Which of these 15 films with (100) faces has an ionisation energy of 5.39 eV, within 0.10 eV? To find out, we calculate the ionisation energy candidate by candidate, with PBE in GPAW 26.7.0.

From earlier calculations, the band gap of each candidate is already known. The values are listed below.

<table>
<tr><th>candidate</th><th>crystal structure</th><th>film</th><th>band gap (eV)</th></tr>
<tr><td>HfGeO4(100)</td><td>I-4m2</td><td>7.7 Å</td><td>2.503</td></tr>
<tr><td>LaNbSi2O8(100)</td><td>I-4m2</td><td>3.5 Å</td><td>1.278</td></tr>
<tr><td>Al2AsP(100)</td><td>P-4m2</td><td>6.0 Å</td><td>0.363</td></tr>
<tr><td>AlIn2SbAs2(100)</td><td>Imm2</td><td>8.7 Å</td><td>0.909</td></tr>
<tr><td>GeSnO4(100)</td><td>I-4m2</td><td>7.8 Å</td><td>1.462</td></tr>
<tr><td>Ga2BAs3(100)</td><td>Imm2</td><td>3.8 Å</td><td>1.394</td></tr>
<tr><td>BaGaCuP2(100)</td><td>I-4m2</td><td>4.0 Å</td><td>0.478</td></tr>
<tr><td>Ga2O3(100)</td><td>C2/m</td><td>12.1 Å</td><td>1.905</td></tr>
<tr><td>SiGeN2O(100)</td><td>P2_1</td><td>9.7 Å</td><td>2.700</td></tr>
<tr><td>AlPO4(100)</td><td>I-4</td><td>5.1 Å</td><td>5.661</td></tr>
<tr><td>YZnAsO(100)</td><td>P4/nmm</td><td>7.9 Å</td><td>0.948</td></tr>
<tr><td>ZrO2(100)</td><td>Pca2_1</td><td>5.3 Å</td><td>3.738</td></tr>
<tr><td>Ge3Sn(100)</td><td>Pmn2_1</td><td>4.2 Å, H-capped</td><td>2.458</td></tr>
<tr><td>TiO2(100)</td><td>rutile</td><td>11.6 Å</td><td>2.063</td></tr>
<tr><td>KClO3(100)</td><td>Pnma</td><td>13.8 Å</td><td>5.337</td></tr>
</table>

For films with (100) faces, earlier results suggest a simple trend: the band gap and the ionisation energy tend to rise together, so a larger band gap mostly means a higher ionisation energy. We let this trend guide the search. Our starting candidate is Ga2O3(100). Its ionisation energy turns out to be 7.16 eV. The result is above the target. We therefore choose a candidate with a smaller band gap, namely Al2AsP(100) at 0.363 eV, and obtain 5.46 eV. So Al2AsP(100) is the crystal we were looking for, with a value of 5.46 eV. It took two runs to find it.